Finding the biaxial strain in the (001) plane at which Al2SbAs (P-4m2) reaches a chosen minimum direct gap

Our question concerns Al2SbAs (P-4m2): what biaxial strain in the (001) plane brings its minimum direct gap to 0.826 eV, give or take 0.004 eV? To find out, we run BLYP calculations in Quantum ESPRESSO. All calculations start from structures that were relaxed with PBE in a previous step. The calculations in this exercise can only be run at the following settings: -2, -1, 0, +1 and +2 %.

We begin with a run at +1 %, which gives 0.815 eV. This is too low, and from a single run we cannot tell which way to go, so we make a second run at 0 %. It gives 0.828 eV. Since the value now falls within the tolerance, no further runs are needed, and the search finishes after two runs. For an exact value of 0.826 eV, interpolation between the runs gives a setting of about +0.15 %.